Task: among 11 crystals that contain oxygen, find one whose effective electron mass is 0.7 mₑ, within 0.1 mₑ. Candidates are computed one after another. We use PBE in GPAW 26.7.0.

Each candidate's minimum direct gap was calculated before. The values are listed here.

\begin{tabular}{lr}
\hline
candidate & minimum direct gap (eV) \\
\hline
KSbN2O8 (R-3) & 2.40 \\
LuYTa2O8 (P2) & 4.40 \\
ScAlO3 (P3m1) & 3.24 \\
PbTiO3 (I4/m) & 2.34 \\
Sr3HfTi2O9 (P4/mmm) & 2.11 \\
RbReO4 (I4\_1/a) & 4.32 \\
HfSnO4 (P2/c) & 3.26 \\
Zn4SiGeO8 (P3m1) & 1.76 \\
Na2ZnGeO4 (C2/m) & 1.88 \\
ZrO2 (Pbcn) & 4.27 \\
NaCa4AsO3 (P-6m2) & 1.03 \\
\hline
\end{tabular}

Earlier results for crystals that contain oxygen show a pattern. Those with a larger minimum direct gap mostly have a larger effective electron mass. This guides the choice.

LuYTa2O8 is calculated first. Its effective electron mass is 2.1 mₑ. This is too high. So a crystal with a smaller minimum direct gap comes next. That is PbTiO3, with a minimum direct gap of 2.34 eV. It gives 1.1 mₑ. A straight line through the last two results puts the target at a minimum direct gap of about 1.52 eV. Among those left, Zn4SiGeO8 comes nearest, at 1.76 eV. It gives 0.3 mₑ. A linear estimate asks for a minimum direct gap of about 2.05 eV. Of the remaining crystals, Sr3HfTi2O9 is nearest, with 2.11 eV. This gives 0.7 mₑ. This crystal meets the target of 0.7 mₑ. The search stops here.